At which thickness of a film with (10-11) faces does the mean nearest-neighbour distance of Ag (R-3m) reach 2.8647 Å? We allow a tolerance of 0.0010 Å and find the answer with r2SCAN calculations in VASP. It helps to know from the start that runs are possible only at 4.9, 7.4, 9.8 and 12.3 Å and at no setting in between.

We begin at 7.4 Å. This first run gives 2.8551 Å.

The value is below the target. With only one result, we do not yet know which direction raises it, so we try 4.9 Å next and get 2.8244 Å.

The last step went the wrong way, so the next run is at 9.8 Å, on the other side. It gives 2.8641 Å.

This is within the tolerance, so we stop. In total the search needed three runs.

The following table gathers the runs we have just walked through, from first to last.

| thickness (Å) | mean nearest-neighbour distance (Å) |
|---|---|
| 7.4 | 2.8551 |
| 4.9 | 2.8244 |
| 9.8 | 2.8641 |